Which of 9 bismuth-doped crystals has a substitution energy of 2.82 eV, within 0.09 eV? We calculate the substitution energy of one candidate at a time with SevenNet-l3i5+D3(BJ) in SevenNet 0.13.0. Earlier work has calculated the change in volume per atom for all candidates. The table lists them.

```
candidate   crystal structure                      defect  change in volume (%)
TiSnS4                   P3m1  Bi-doped, cell of 24 atoms                 0.871
CdCu2SiSe4                I-4  Bi-doped, cell of 32 atoms                 1.583
W2Mo2Te3S5               P3m1  Bi-doped, cell of 36 atoms                 0.591
Sn4Se5S3                   Pm  Bi-doped, cell of 24 atoms                 1.855
Mo4Te3Se5                P3m1  Bi-doped, cell of 36 atoms                 0.386
Ag3SbS3                   R3c  Bi-doped, cell of 28 atoms                -0.371
Si2GeSnO8                Cmmm  Bi-doped, cell of 48 atoms                 3.534
Mo2TeS3                  P3m1  Bi-doped, cell of 24 atoms                 0.567
WMoTe2S2                 P3m1  Bi-doped, cell of 24 atoms                 1.664
```

Earlier results for bismuth-doped crystals show that those with a larger change in volume per atom mostly have a higher substitution energy as well. This trend guides the choice of candidates. We begin with Bi-doped WMoTe2S2, which gives 0.92 eV. To raise the value, we try Bi-doped Si2GeSnO8, with a change in volume per atom of 3.534 %, which is larger. It returns 4.12 eV. Too high. We turn to Bi-doped Sn4Se5S3, whose change in volume per atom is smaller at 1.855 %, and obtain 1.10 eV. Here the trail runs out. To reach 2.82 eV, the crystal should have a change in volume per atom between 1.855 % and 3.534 %, judging by the results so far and the rule that steers the search. None of the remaining candidates lies in that range. The nearest result comes from Bi-doped Si2GeSnO8, which reaches 4.12 eV.